# A target effective hole mass among crystals that contain calcium

We look for an effective hole mass of 0.488 mₑ, within 0.040 mₑ, among 12 crystals that contain calcium. One crystal is calculated at a time. The method is WC, and the program is FLEUR MaX-R8.1. The structures used here come from an earlier relaxation with PBEsol. Each candidate has a known band gap from previous calculations. The table shows these values.

| candidate | band gap (eV) |
|---|---|
| Ca3BiCl3 (Pm-3m) | 1.7 |
| Ca2AsCl (R-3m) | 1.2 |
| CaPb3Se2S2 (R-3m) | 0.6 |
| CaZnSe2 (P3m1) | 1.3 |
| CaMgO2 (R-3m) | 4.3 |
| Ca2PBr (R-3m) | 1.4 |
| CaBe2As2 (P-3m1) | 0.6 |
| Ca2AsBr (R-3m) | 1.3 |
| CaS (rock salt) | 2.2 |
| RbCaBr3 (cubic perovskite) | 4.1 |
| CaHfS3 (P3m1) | 1.1 |
| CaTa2O6 (P-31m) | 4.2 |

Among crystals that contain calcium, a larger band gap usually goes with a larger effective hole mass. The search uses this to pick the next candidate.

Candidate one is Ca3BiCl3. Its calculated effective hole mass is 0.313 mₑ.

The result is below the target. The next candidate should have a larger band gap. That is CaS, at 2.2 eV, which gives 0.473 mₑ.

This crystal reaches 0.488 mₑ within the tolerance. The search stops here.